Which of the crystals of space group I4/mmm that contain nitrogen meets the elastic constant C44 requirement

Goal: pick, from 11 crystals of space group I4/mmm that contain nitrogen, a crystal with an elastic constant C44 of 53.28 GPa within 3.00 GPa. The elastic constant C44 comes from MACE-MPA-0 runs in MACE 0.3.16, one candidate at a time.

Earlier calculations give the formation energy of each candidate, as listed below.

```
candidate  formation energy (eV/atom)
Zr2MoN3                         -1.25
Nb2VCN2                         -0.85
HfTi2N3                         -1.78
YSc2InN4                        -1.28
Sc2AlInN4                       -1.12
HfCr2N3                         -0.91
Zr2VN3                          -1.45
TiNb2CN2                        -1.02
Nb4VN5                          -0.94
HfW2N3                          -0.66
Zr2Hf3N5                        -1.79
```

The choice draws on earlier results for crystals of space group I4/mmm that contain nitrogen: where the formation energy is higher, the elastic constant C44 is mostly lower. The first calculation, for Sc2AlInN4, returns an elastic constant C44 of 145.02 GPa. The result exceeds the target. We move to a higher formation energy and take HfW2N3 (-0.66 eV/atom), which yields 42.18 GPa. Too low. The next choice is Nb2VCN2, with a lower formation energy of -0.85 eV/atom, and it returns 53.38 GPa. This crystal fits the target of 53.28 GPa, and the search stops here.